Problem: at which strain along [100] under uniaxial stress does the volume per atom of Al2Ga2As3P (Cm) reach 22.31 Å³, within 0.02 Å³? I answer this with GFN1-xTB calculations in tblite 0.8.0. The settings available to me are -2, -1, 0, +1 and +2 %, and nothing in between.

A first run at 0 % yields 22.46 Å³.

So far the value is too high. From physics, stretching a crystal usually gives it more volume. I therefore continue with -2 %, and the result is 22.24 Å³.

A linear estimate from the last two runs puts the target at about -1.4 %. I use the nearest setting, -1 %, and obtain 22.35 Å³.

No setting meets the tolerance. -2 % and -1 % are neighbours and bracket the target of 22.31 Å³, yet both miss it. I take -1 % as the closest, with 22.35 Å³, and note that linear interpolation puts the target at about -1.4 %.